We sought, among 14 sheets that contain selenium, a crystal with an electron affinity of 4.505 eV, within 0.060 eV. The electron affinity was calculated for one candidate at a time with LDA in GPAW. The crystal structures had previously been relaxed with PBE+D3(BJ). The following table lists, for each candidate, the band gap established in earlier calculations.

| candidate | form | band gap (eV) |
|---|---|---|
| Bi4Te4SeS | 2 layers | 0.531 |
| Bi4Se5S | 2 layers | 0.404 |
| As2Se3 | 3 layers | 0.940 |
| ZnSe | 2 layers | 1.810 |
| Pt3Se4S2 | 2 layers | 0.306 |
| Y2Te2Se | parallel, Te over Te | 0.603 |
| GaInSeS | turned 180°, Se over Ga | 0.959 |
| SbAsTe2Se | 3 layers | 0.399 |
| InSe | 4 layers | 1.105 |
| SnSe2 | 5 layers | 0.396 |
| P2Se3 | 3 layers | 1.501 |
| Pt2SnSe6 | 2 layers | 0.406 |
| TiSnSe4 | 2 layers | 0.000 |
| HfSe2 | turned 180°, Se over Se | 0.206 |

For sheets that contain selenium, earlier calculations indicate that the electron affinity is mostly smaller where the band gap is larger. This relation informed the order in which candidates were examined.

For Bi4Te4SeS, taken first, the result is 4.634 eV.

This is too high, so a crystal with a larger band gap was chosen next: Y2Te2Se, with a band gap of 0.603 eV. It gives 5.274 eV.

The calculation for Y2Te2Se runs counter to the rule of thumb, indicating that factors other than the band gap also play a role. Since the result is too high, a candidate with a larger band gap was selected, namely InSe (1.105 eV), which gives 4.546 eV.

The search thus ends with this crystal, whose value agrees with the target of 4.505 eV within the tolerance.